## Matching a target formation energy within crystals that contain niobium

Among 11 crystals that contain niobium, we searched for one with a formation energy of −0.870 eV/atom, within 0.060 eV/atom, calculating the formation energy with PBE in SIESTA for one candidate at a time.

Earlier calculations had provided the volume per atom for every candidate, as summarised in the following table.

```
candidate,structure,volume per atom (Å³)
NbMo,Cmmm,16.9
NbSi2,P6_422,14.8
NbP,zinc blende,21.8
LiNbO3,R-3c,11.0
NbVW2,P2/m,16.0
Ta2NbCrP4,Pmm2,15.2
ZrHfNb2W2,Imm2,19.3
NbMoN2,P-6m2,10.6
Hf3Nb5C7N,Amm2,11.7
NbPb2BiO6,P4/mmm,15.7
NbW2Si6,Fmmm,14.1
```

For crystals that contain niobium, earlier results indicated that the formation energy was mostly higher when the volume per atom was larger. The choice of candidates followed this trend.

For NbMo, calculated first, the formation energy came out as −0.081 eV/atom. The value lay above the target, and the search moved to a smaller volume per atom. The candidate NbW2Si6, with a volume per atom of 14.1 Å³, gave −0.385 eV/atom. To lower the result, we selected LiNbO3, whose volume per atom of 11.0 Å³ was smaller, and obtained −2.707 eV/atom. The result fell short of the target, so a candidate with a larger volume per atom was calculated next. For Hf3Nb5C7N, with 11.7 Å³, the result was −0.900 eV/atom. This crystal was accordingly the one sought, and no further candidates were examined after four runs.